Screening crystals of three elements for a target mean nearest-neighbour distance

The aim was to identify, among 10 crystals of three elements, a crystal whose mean nearest-neighbour distance is 2.42 Å to within 0.03 Å, with each candidate calculated in turn by SevenNet-l3i5 in SevenNet 0.13.0.

The mean atomic mass of each candidate, which was already known, is listed in the following table.

| candidate | mean atomic mass (u) |
|---|---|
| Li2MnN2 (P-3m1) | 19.4 |
| CeTl3F6 (Fm-3m) | 86.7 |
| CoNiRu2 (P2/m) | 79.9 |
| ZnFe5O8 (F-43m) | 33.8 |
| In6As5P (P3m1) | 91.2 |
| Cd3TeSe2 (Imm2) | 103.8 |
| Al3As2P (I-4m2) | 43.6 |
| ZnSiO3 (Pbcm) | 28.3 |
| TiVN2 (P4/mmm) | 31.7 |
| LaAl2Pb2 (P-3m1) | 121.5 |

Since earlier results for crystals of three elements show that a higher mean atomic mass mostly goes with a larger mean nearest-neighbour distance, the candidates are chosen with this in mind. The first candidate is In6As5P, with a calculated mean nearest-neighbour distance of 2.65 Å. Being too high, this led us to a candidate with a lower mean atomic mass, namely CeTl3F6 (86.7 u), for which the calculation gives 2.54 Å. With the result above the target, we turned to CoNiRu2, whose mean atomic mass of 79.9 u is lower, and found 2.58 Å. For CoNiRu2, the result moved away from the target rather than toward it, indicating that more than the mean atomic mass is at play. As the result is too high, Al3As2P was taken next because of its lower mean atomic mass, 43.6 u, and it gives 2.43 Å. As this value agrees with 2.42 Å within the tolerance, this is the crystal sought, and the search ends here.